# Choosing one of the crystals that contain oxygen by its band gap

The question here was which of the 13 crystals that contain oxygen reaches a band gap of 5.5 eV to within 0.2 eV. I used GLLB-SC in GPAW 26.7.0 and calculated the candidates one after the other. Before these calculations, I had relaxed the crystal structures with PBEsol.

The table below lists the mean atomic mass of each candidate, which was already known.

| candidate | structure | mean atomic mass (u) |
|---|---|---|
| KLiI2O8 | R-3m | 36 |
| Sn2P2O7 | P2_1/c | 37 |
| BaO2 | I4/mmm | 56 |
| TiMoN2O2 | C2/m | 34 |
| ZrO2 | P2_1/c | 41 |
| NbInTe2O2 | P2_1 | 82 |
| GeO2 | C222_1 | 35 |
| NaLiTa2Ge2O10 | C2 | 44 |
| TiGe2O6 | C2 | 32 |
| KSbO3 | R-3 | 42 |
| ZrPbSeO2 | P4/mmm | 82 |
| NaAuO2 | Cmcm | 63 |
| CaZrAl2O6 | R32 | 28 |

Earlier results for crystals that contain oxygen show that those with a higher mean atomic mass mostly have a smaller band gap. I used this to guide my choice.

My first calculation was for ZrPbSeO2, with a result of 1.9 eV. This was too low, so I chose a crystal with a lower mean atomic mass next: BaO2, whose mean atomic mass is 56 u. It gave 5.4 eV. That meets the target of 5.5 eV within the tolerance, so this is the crystal I wanted, found after two runs.